Search over the strain along [100] under uniaxial stress for PdPtSi (Amm2), target volume per atom 14.33 Å³, tolerance 0.01 Å³. Method r2SCAN, program VASP. Only the following settings are open for runs: -1.5, 0, +1.5 and +3 %.

At +3 % the first run gives 14.44 Å³. The value is too high. Stretching a crystal usually gives it more volume, so the search moves to 0 %, which gives 14.34 Å³. That meets the target 14.33 Å³ within tolerance. Search stopped after two runs.